The task is to find the biaxial strain in the (001) plane at which Si3GeSn2 (Imm2) has a strain normal to the plane of 1.4 %, within 0.2 %. The runs use GFN1-xTB in tblite 0.8.0. The setting must be one of -2, -1, +1 and +2 %, as no other runs are possible.

The first run, at +2 %, gives −2.4 %. Known from physics: a crystal that is stretched in a plane usually gets thinner across it. With the current value too low, the search moves to −1 % and obtains 1.3 %. Here the result meets the target of 1.4 % within the tolerance, and the search is finished.